Matching a target refractive index within crystals that contain lithium

Find one of 9 crystals that contain lithium whose refractive index is 1.4, within 0.1. You compute the candidates one after another using RPBE+D3 in VASP 6.6.1. The table below lists the band gap of each candidate, taken from earlier calculations.

| candidate | band gap (eV) |
|---|---|
| LiI (NiAs type) | 4.383 |
| LiBr (NiAs type) | 5.049 |
| LiCl (NiAs type) | 6.401 |
| Li2Se (antifluorite) | 3.075 |
| LiBr (rock salt) | 5.170 |
| Li2BrCl (P4/mmm) | 5.728 |
| LiCl (rock salt) | 6.510 |
| Li2Te (antifluorite) | 2.579 |
| LiF (rock salt) | 9.044 |

We pick candidates with a simple rule that holds for crystals that contain lithium: a larger band gap usually comes with a lower refractive index.

The first candidate is LiBr (NiAs type), and its refractive index comes out as 1.8. Too high, so you choose LiF, whose band gap is larger at 9.044 eV. The calculation gives 1.4. The value is close enough to 1.4, so this crystal is the answer.